**Finding the biaxial strain in the (001) plane at which PdSeS (Pca2_1) reaches a chosen in-plane stress**

This part asks at which biaxial strain in the (001) plane the in-plane stress of PdSeS (Pca2_1) comes to -0.78 GPa, with a tolerance of 0.20 GPa. To answer this, calculations were run with rVV10 in the unnamed code. Calculations can only be carried out at the following settings: -1.5, -0.75, +0.75 and +1.5 %.

The search starts at +0.75 %, where the result is 0.86 GPa. Because more stretching needs more tensile stress, and the value at this point is too high, it makes sense to move to -0.75 %. This run gave -0.91 GPa. This result is close enough to the target of -0.78 GPa, and the search stops after two runs.